At what biaxial strain in the (0001) plane does the mean nearest-neighbour distance of AlP (NiAs type) come to 2.507 Å? A result within 0.001 Å is accepted, and each run is made with PBEsol in the unnamed plane-wave code. It is assumed that runs are possible at -0.5, 0, +0.5 and +1 % and at no other settings.

The first run, at 0 %, gives 2.514 Å.

It is known that stretching a crystal usually moves its atoms apart. With the current value too high, the setting is therefore moved to -0.5 %, and 2.507 Å is obtained. The result agrees with the target within the tolerance, so the search is stopped after two runs.